Which pressure gives HfTi3O8 (Cm) a lattice parameter a of 12.40 Å, within 0.02 Å? Calculations with PBE, carried out in VASP, settle this. Calculations are available only at 0, 5, 10 and 20 GPa.

The search begins at 0 GPa, which yields 12.65 Å. Because pressure usually shortens the lattice parameters, the search can respond to a value that is too high in a definite way. It continues with 5 GPa. That run gives 12.51 Å.

Drawing a straight line through the two latest points places the target near 8.9 GPa. The run is made at 10 GPa, the nearest available setting, and gives 12.40 Å. This lies within the tolerance of the target, and the search ends.